Biaxial strain in the (001) plane and the band gap of Rb2TiCu2S4 (P4_2/mcm)

We seek the biaxial strain in the (001) plane at which Rb2TiCu2S4 (P4_2/mcm) has a band gap of 1.884 eV, within 0.005 eV. The answer comes from r2SCAN calculations in VASP. Only the settings -0.5, 0, +0.5 and +1 % are available for runs.

A first run at 0 % gives 1.855 eV. The result falls short of the target. We need a second point to find the direction. At −0.5 % we get 1.825 eV. A straight line through the last two runs reaches the target at about +0.48 %. The nearest available setting is +0.5 %. It gives 1.885 eV. The value falls within the tolerance. The search took three runs in all.